The task is to identify which of 10 crystals of three elements has a minimum optical phonon frequency within 6.00 cm⁻¹ of 78.14 cm⁻¹, calculating the minimum optical phonon frequency with PET-OMAD-S in UPET 0.3.1 for one candidate at a time.

The table below lists the bulk modulus of every candidate, taken from earlier calculations.

```
candidate,structure,bulk modulus (GPa)
TiNbC2,P-6m2,212.0
Ga2CdSe4,I-4,35.4
Zr2HfN3,Cmcm,252.6
SnPbSe2,R-3m,46.4
AgBiTe2,R-3m,50.4
TiAlN2,I-42d,194.4
Zn4CdTe5,R3m,46.3
LaNi2P2,I4/mmm,119.5
TiV2N,P4/nmm,197.6
GaInP2,P-4m2,70.7
```

Earlier results for crystals of three elements show that those with a higher bulk modulus mostly have a higher minimum optical phonon frequency. This guides the choice of candidates.

The first candidate is GaInP2, with a minimum optical phonon frequency of 71.15 cm⁻¹. Below target, so the search moves to LaNi2P2, with a higher bulk modulus (119.5 GPa), and obtains 78.23 cm⁻¹. This is the crystal the search was looking for.